### A crystal with a prescribed ionisation energy from among films that contain bismuth

Which of 10 films that contain bismuth reaches an ionisation energy of 5.221 eV, within 0.050 eV? To answer this, I computed the ionisation energy of one candidate at a time with HSE06 in VASP. I took the crystal structures from earlier relaxations performed with PBEsol.

From earlier calculations, I compiled the band gap of all candidates, as listed below.

| candidate | crystal structure | film | band gap (eV) |
|---|---|---|---|
| TaBiTe4(100) | Pmn2_1 | 7.7 Å | 1.0 |
| NaBiS2(11-20) | R-3m | 8.1 Å | 2.5 |
| AgBiS2(11-20) | R-3m | 4.1 Å | 3.0 |
| Mg5Si5Bi2As8(11-20) | – | 10 Å, Bi at the surface | 0.7 |
| Bi2Sb2Te3S3(010) | Cm | 4.1 Å | 2.1 |
| CdBiBrO2(010) | P2_1/m | 6.3 Å | 4.1 |
| Tl2BiSbSe4(010) | C2/m | 10.5 Å | 0.2 |
| KMg3In2Bi3(100) | – | 7 Å, In at the surface | 0.5 |
| BiP(11-20) | R3m | 12.2 Å | 0.5 |
| AgBiO2(010) | C2/m | 8.8 Å | 2.1 |

Within films that contain bismuth, earlier calculations show that the ionisation energy mostly rises together with the band gap, such that a larger band gap means a higher ionisation energy. The search followed this trend.

The first candidate was TaBiTe4(100), for which I obtained an ionisation energy of 5.155 eV.

With the result too low, I selected AgBiO2(010), which has a larger band gap of 2.1 eV. It yielded 5.213 eV.

With this result inside the tolerance, I identified this crystal as the one sought.